Target: a density of 4.301 g/cm³ for Ga2InP3 (P3m1), to within 0.010 g/cm³, by varying the biaxial strain in the (11-20) plane. Calculations were done with PBE in the unnamed code. Only -3.6, -2.4, -1.2 and 0 % can be used as settings for the runs.

Starting at 0 %, we obtain 4.234 g/cm³. The value so far is too low. Since stretching a crystal usually lowers its density, the next run uses -1.2 %, which gives 4.306 g/cm³. This is close enough to 4.301 g/cm³, and the search ends after two runs. For exactly 4.301 g/cm³, interpolation between the runs suggests about -1.12 %.